Task: among 12 crystals that contain cadmium, find one with a maximum atomic spin moment of 2.7 μB, within 0.2 μB. The maximum atomic spin moment is calculated one candidate at a time with PBE in CP2K.

For each candidate, earlier calculations have already given the mean nearest-neighbour distance:

```
candidate,structure,mean nearest-neighbour distance (Å)
MnCdSe2,I-42d,2.5732
Cr2CdSe4,spinel,2.5793
MnCd,CsCl type,2.8821
Mn2CdTe3,P-6m2,2.9420
TiCdH3F3,Pmmm,1.8642
MnCdS2,P-3m1,2.6618
MnCdS2,P3m1,2.4621
CdCuSn2O4,Amm2,2.1178
MnCdTeSe,I-4m2,2.6639
CdCoO2,P4/mmm,2.2535
Ba2CdOsO6,Fm-3m,2.1809
MnCdS2,I-42d,2.4393
```

For crystals that contain cadmium, a larger mean nearest-neighbour distance has mostly come with a larger maximum atomic spin moment in earlier results, and the choice uses this.

Starting with Mn2CdTe3 gives 4.5 μB.

The last result is above the target, so the search moves to a smaller mean nearest-neighbour distance. Cr2CdSe4, with 2.5793 Å, gives 3.4 μB.

Linear estimate from the last two results: a mean nearest-neighbour distance near 2.3485 Å. Of the remaining candidates, MnCdS2 (I-42d), at 2.4393 Å, comes nearest. Result: 4.5 μB.

The rule of thumb fails for MnCdS2 (I-42d), whose result drifted from the target. More than mean nearest-neighbour distance is at work. To bring the value down, the next candidate has a smaller mean nearest-neighbour distance: CdCuSn2O4 (2.1178 Å). It returns 0.6 μB.

The last two points suggest, on a straight line, a mean nearest-neighbour distance of about 2.2909 Å. With 2.2535 Å, CdCoO2 is the closest remaining choice, giving 2.7 μB.

The search ends here, after five runs. This crystal is the one sought.